The question here is which strain along [010] under uniaxial stress brings the mean nearest-neighbour distance of ZrTiN2 (C2/m) to 2.1543 Å within 0.0007 Å. It is answered with PET-OMAD-S calculations in UPET. At settings other than -0.8, 0, +0.8 and +1.6 %, no runs could be done.

The first run, at 0 %, gives 2.1487 Å. Up to this point the value was too low. It is known that stretching a crystal usually moves its atoms apart, so the search moved to +1.6 % and obtained 2.1556 Å. With the target between the values at 0 % and +1.6 %, the next setting is +0.8 %, which gives 2.1522 Å. Settings +0.8 % and +1.6 % are neighbours, and their results bracket 2.1543 Å. Since neither result falls within the tolerance, no setting was found. The closest result, 2.1556 Å, belongs to +1.6 %. A linear estimate places the target at about +1.29 %.

The table below lists all runs described above, in the order in which they were made.

| strain (%) | mean nearest-neighbour distance (Å) |
|---|---|
| 0 | 2.1487 |
| 1.6 | 2.1556 |
| 0.8 | 2.1522 |